Search of crystals that contain cadmium for a given effective electron mass

Among 15 crystals that contain cadmium, one with an effective electron mass of 0.26 mₑ, within 0.01 mₑ, is sought. Candidates are calculated one at a time with PBE in VASP 6.6.1.

Earlier calculations provide the band gap of every candidate, listed below.

| candidate | structure | band gap (eV) |
|---|---|---|
| MgCd3S4 | Amm2 | 1.456 |
| ZnBeCd3Te4Se | C222 | 0.869 |
| CaCdF4 | Pmmn | 4.132 |
| Mg3ZnCdO5 | P2/m | 2.014 |
| Cd2PbSe2S | Imm2 | 1.550 |
| Zn3Cd2Se2S3 | R3m | 0.682 |
| K4CdP2 | R-3m | 0.824 |
| Mg2ZnCdO4 | R3m | 1.359 |
| Cd2SeS | P-4m2 | 0.703 |
| MgGa4CdO8 | F-43m | 2.148 |
| Mg5CdTe3Se2S | Cm | 1.386 |
| Cd2SiGeO6 | R3 | 1.796 |
| GaInCdO4 | R3m | 0.595 |
| Zn2Cd3Te2Se2S | Cm | 0.384 |
| CdSO4 | Pmn2_1 | 3.055 |

For crystals that contain cadmium, earlier results link a larger band gap mostly to a larger effective electron mass. The search uses this to choose candidates.

Starting with Mg5CdTe3Se2S gives 0.20 mₑ. The result is too low, so Cd2SiGeO6 follows, with a larger band gap of 1.796 eV. It yields 0.22 mₑ. A straight line through the last two results puts the target at a band gap of about 2.616 eV. Of those left, CdSO4 comes nearest (3.055 eV) and gives 0.43 mₑ. A straight line through the last two points calls for a band gap of about 2.036 eV. Mg3ZnCdO5, whose band gap is 2.014 eV, comes nearest and gives 0.26 mₑ. The result is within the tolerance, and this crystal is the one sought.